Calculations with PBEsol in VASP 6.6.1, done one candidate at a time, are used to find which of 8 crystals of space group P-3m1 that contain bromine has a Debye temperature of 225.2 K within 4.0 K. Known values of mean atomic mass for all candidates are listed below.

| candidate | mean atomic mass (u) |
|---|---|
| Cs3Br2Cl | 99 |
| Sc3C2Br | 40 |
| KTlBr2 | 101 |
| Cs2BrCl | 95 |
| Rb3BrCl2 | 68 |
| Cs3BrCl2 | 92 |
| K2AgBr3 | 71 |
| Li2CuBr3 | 53 |

Among crystals of space group P-3m1 that contain bromine, a higher mean atomic mass has mostly gone with a lower Debye temperature in earlier results, and the search uses this to choose. A first calculation, for KTlBr2, yields 123.4 K. With the result too low, Cs3BrCl2 is chosen for its lower mean atomic mass of 92 u. It returns 152.8 K. Joining the two latest results by a straight line points to a mean atomic mass of roughly 70 u. K2AgBr3, with 71 u, is nearest among those left and yields 136.0 K. Against expectation, the result for K2AgBr3 moves away from the target, so mean atomic mass is not the only influence. With the result too low, Li2CuBr3 is chosen for its lower mean atomic mass of 53 u. It returns 223.1 K. With this result, the crystal sought has been found, and the search stops after four runs.